This section describes a search among 9 crystals with the Heusler structure that contain gold for a minimum optical phonon frequency of 72.0 cm⁻¹, allowing 2.0 cm⁻¹. Candidates are calculated one at a time with PET-OMat-S in UPET 0.3.1. For each candidate, the mean nearest-neighbour distance is already known from earlier calculations, and we list it below.

```
candidate	mean nearest-neighbour distance (Å)
YTlAu2	3.08
GaCu2Au	2.65
AuPd2Ge	2.76
Cd2AgAu	2.94
Ni2AuSn	2.68
MnAlAu2	2.76
MnAu2Sn	2.91
Al2CoAu	2.63
Al2AuPd	2.72
```

For crystals with the Heusler structure that contain gold, earlier results indicate that the minimum optical phonon frequency is mostly lower where the mean nearest-neighbour distance is larger. The choice of candidates follows this trend.

We begin with Al2CoAu, whose minimum optical phonon frequency comes out at 98.8 cm⁻¹. The result lies above the target, and we therefore turn to a crystal with a larger mean nearest-neighbour distance: AuPd2Ge, whose mean nearest-neighbour distance is 2.76 Å. It gives 102.5 cm⁻¹. With AuPd2Ge the value moves away from the target, which shows that the mean nearest-neighbour distance is not the only factor. We carry on with the search. Since the value is too high, we choose Cd2AgAu, which has a larger mean nearest-neighbour distance of 2.94 Å. The calculation yields 71.9 cm⁻¹. This crystal therefore meets the target of 72.0 cm⁻¹ within the tolerance, and the search ends after three runs.